# Finding the biaxial strain in the (0001) plane that gives AlCo (R-3m) a chosen strain normal to the plane

Aim of this experiment: find the biaxial strain in the (0001) plane that brings the strain normal to the plane of AlCo (R-3m) to 1.093 % (tolerance 0.100 %). Method: PBEsol, as implemented in VASP. In this protocol, the allowed settings are fixed to -2, -1, +1 and +2 %. Intermediate settings cannot be run.

We start at −1 % and obtain 0.525 %.

Known from physics: a crystal that is stretched in a plane usually gets thinner across it. With the current value too low, the search moves to −2 % and obtains 1.064 %. That is close enough to the target, and no further run is needed.